The task is to find the biaxial strain in the (001) plane giving Ta2O5 (C2/c) a static permittivity of 30.87, to within 0.10. Runs are done with PBEsol in the unnamed plane-wave code. Only the settings -1.5, -1, -0.5 and 0 % are available for runs.

Starting at 0 % gives 32.48. Result of the first run: too high, at the end of the range of settings. The search therefore continues on the one remaining side, with −0.5 %, which gives 31.58. A straight line through the last two results meets the target at about −0.89 %, so we run at the nearest available setting, −1 %, and get 30.80. That lies within tolerance of the target of 30.87. The search ends after three runs.

All runs described above, in the order made:

| strain (%) | static relative permittivity |
|---|---|
| 0 | 32.48 |
| −0.5 | 31.58 |
| −1 | 30.80 |